## Finding a crystal with a set bulk modulus among crystals that contain phosphorus

This brief looks among 12 crystals that contain phosphorus for one with a bulk modulus of 65 GPa, with a tolerance of 2 GPa. Runs use MACE-MPA-0+D3(BJ) in MACE, one candidate at a time. I start from the formation energies of the candidates, which earlier calculations provide:

<table>
<tr><th>candidate</th><th>structure</th><th>formation energy (eV/atom)</th></tr>
<tr><td>In4As2PN</td><td>I-4</td><td>-0.10</td></tr>
<tr><td>In5SbAs2P2</td><td>I-4m2</td><td>-0.14</td></tr>
<tr><td>Al3Ga2InAs2P4</td><td>P1</td><td>-0.41</td></tr>
<tr><td>Ca3Ag3AsP2</td><td>P-6</td><td>-0.81</td></tr>
<tr><td>Ga5SbAs2P2</td><td>R3m</td><td>-0.28</td></tr>
<tr><td>Al4Ga4PN7</td><td>Cm</td><td>-0.90</td></tr>
<tr><td>GePTe3</td><td>R-3</td><td>0.09</td></tr>
<tr><td>AlB3PN3</td><td>Cm</td><td>-0.64</td></tr>
<tr><td>In2AsP</td><td>Ama2</td><td>-0.18</td></tr>
<tr><td>MgAgPO4</td><td>Cmcm</td><td>-2.19</td></tr>
<tr><td>Al4GaIn5P10</td><td>Pm</td><td>-0.33</td></tr>
<tr><td>Zn3In3As2PTe3</td><td>Cm</td><td>-0.29</td></tr>
</table>

Earlier results for crystals that contain phosphorus show that those with a higher formation energy mostly have a lower bulk modulus. I use this to guide the choice.

1. Starting with Ga5SbAs2P2, I obtain 72 GPa.
2. That is too high, so I turn to a crystal with a higher formation energy: In5SbAs2P2, at -0.14 eV/atom. It gives 60 GPa.
3. The linear estimate from the last two runs is a formation energy near -0.20 eV/atom. The closest remaining candidate is In2AsP, at -0.18 eV/atom. It gives 66 GPa.

That puts it within the tolerance of the target, so this is the crystal sought, found after three runs.